Among 11 crystals of space group P4mm, we look for one with a maximum zone-centre phonon frequency without LO shift of 259.28 cm⁻¹, to within 20.00 cm⁻¹. Candidates are calculated one after another with MACE-MPA-0 in MACE.

The table below lists the mean atomic mass of every candidate, known beforehand.

| candidate | mean atomic mass (u) |
|---|---|
| GdB5C | 31.90 |
| Co3Ni4Cu3 | 60.22 |
| ZrTaZnPd | 110.99 |
| LiTiO3 | 20.56 |
| ZnInCdNi | 87.83 |
| NaNb2BiO6 | 51.38 |
| TiTaNbNi9 | 70.83 |
| Al3NiIrRu | 72.15 |
| MoSiGe | 65.55 |
| Zr2Ti2SiGe | 63.15 |
| Al9AgIrRu | 53.67 |

Among crystals of space group P4mm, a higher mean atomic mass mostly goes with a lower maximum zone-centre phonon frequency without LO shift, as earlier results show. The search uses this to pick candidates. The first candidate is Al9AgIrRu, with a maximum zone-centre phonon frequency without LO shift of 325.58 cm⁻¹. This is too high, so the next candidate has a higher mean atomic mass: Zr2Ti2SiGe, at 63.15 u. It gives 341.34 cm⁻¹. Against the rule of thumb, Zr2Ti2SiGe moved the value away from the target. The mean atomic mass alone does not decide the outcome. Being too high, the result leads to TiTaNbNi9, a candidate with a higher mean atomic mass of 70.83 u. Its calculation gives 243.66 cm⁻¹. That meets the tolerance. The search ends here after three runs.